The task was to find the biaxial strain in the (0001) plane at which the static permittivity of GaN (wurtzite) reached 10.83, within 0.06. This was answered with calculations using PBEsol in VASP. Runs could be carried out only at 0, +1, +2 and +3 %.

We started at +2 %, which gave 10.99. This came out too high, but one run alone did not show the direction, so a second run followed at +1 %, giving 10.69. We found no available setting that gave 10.83 within the tolerance. The target fell between the results of the adjacent settings +1 % and +2 %, with +1 % the closer at 10.69. A linear estimate put the crossing near +1.5 %.